### Finding the pressure that gives AgAuSb2 (Cmmm) a wanted lattice parameter a

At which pressure does the lattice parameter a of AgAuSb2 (Cmmm) reach 3.0542 Å, within 0.0007 Å? This is answered with LDA calculations in VASP. The calculations are limited to 0, 1.5, 3 and 4.5 GPa, and no other settings are possible.

A first calculation at 0 GPa gives 3.0723 Å. Current value: too high. Because pressure usually shortens the lattice parameters, the search moves toward 1.5 GPa. Result: 3.0631 Å. A linear estimate through the two latest runs points to about 3.0 GPa. Taking the nearest setting, 3 GPa, we obtain 3.0539 Å. With this, the target 3.0542 Å is met within the tolerance. The search is complete.